Among 9 crystals that contain phosphorus, which one reaches an effective electron mass of 0.688 mₑ, within 0.020 mₑ? Calculations with r2SCAN+rVV10 in VASP 6.6.1 go through them one at a time. Structure relaxation was done separately, with r2SCAN+D3(BJ), ahead of the calculations reported here.

Each candidate's minimum direct gap is available from earlier work, summarised here:

```
candidate  structure  minimum direct gap (eV)
Al4B4PN7        Pmm2                      1.9
B3PN2           Amm2                      1.2
AuSbP2Se6         C2                      1.4
AlB3PN3         P3m1                      1.0
Al3PN2          Amm2                      1.0
AgSbP2Se6         C2                      1.4
AlB7P8          Fmm2                      0.9
CuSbP2Se6         C2                      1.2
NaSbP2Se6         C2                      1.6
```

Among crystals that contain phosphorus, a larger minimum direct gap has mostly gone with a larger effective electron mass in earlier results. That is used here to pick candidates. The search opens with AlB3PN3, and the result is 0.387 mₑ. That is too low, so a crystal with a larger minimum direct gap is next: NaSbP2Se6, whose minimum direct gap is 1.6 eV. It gives 0.676 mₑ. This crystal fits the target, and the search ends here.